The share of Ca replaced by Cd at which the lattice parameter a of CaF2 (fluorite) comes to 5.419 Å, within 0.003 Å, is sought. Calculations were performed with HISS+SOC in the unnamed code. No settings other than 0, 25, 50, 75 and 100 % were considered in the calculations.

The value obtained in the first run, at 0 %, is 5.449 Å. A value that was too high was obtained in the first run, which used one of the two extreme settings. The remaining candidates all lay on one side, and 25 % was taken next. The result was 5.434 Å. A straight line through the last two runs reaches the target at about 50 %. The nearest available setting is 50 %, which gives 5.418 Å. This value lies within the tolerance, so the search was concluded after three runs.

All runs described above are listed in the table below, in the order in which they were carried out.

```
share replaced (%)  a (Å)
0                   5.449
25                  5.434
50                  5.418
```